# Finding the biaxial strain in the (001) plane that gives Ba2SnO4 (I4/mmm) its target band gap

The question for Ba2SnO4 (I4/mmm) is at which biaxial strain in the (001) plane its band gap reaches 4.21 eV, within 0.02 eV. We answer it with HSE06@PBE calculations in GPAW 26.7.0. All structures used here come from an earlier relaxation with PBEsol. Keep in mind that the calculations can only be done at -1.5, 0, +1.5 and +3 %.

We start at 0 % and get 4.33 eV. That is too high, and one run does not show which way to move, so the second run goes at +1.5 %. It gives 4.20 eV. The search ends here, since this is within the tolerance. Total: two runs.